The aim is to find which of 11 crystals that contain tin has a minimum direct gap of 1.1 eV, within 0.2 eV, calculating one candidate at a time with HSE06@PBE in GPAW. Relaxation of the structures had been done with PBEsol before this step. Below, each candidate is listed with its known mean atomic mass.

```
candidate          structure  mean atomic mass (u)
SnF2                P4_12_12                 52.24
BaSnP2O8               P-3m1                 37.16
SnSeS                   Imma                 76.58
SnPbF4                  R-3m                 66.98
Li8SnO6                  R-3                 18.01
HfSnO3      cubic perovskite                 69.04
Cs2HgSnTe4             I-42m                136.94
HfSnO4                  P2/c                 60.20
K2SnPbIBr5              Pmmm                 93.05
GeSn5N8                   Pm                 55.59
HfSiGeSnO8              Imm2                 43.83
```

Guiding the choice is a rule from earlier results for crystals that contain tin: as mean atomic mass rises, minimum direct gap mostly falls.

Starting with SnF2, the calculation gives 4.8 eV. Since the result is too high, K2SnPbIBr5 is chosen next for its higher mean atomic mass of 93.05 u, and it gives 1.0 eV. The search is complete after two runs, since this crystal meets the target.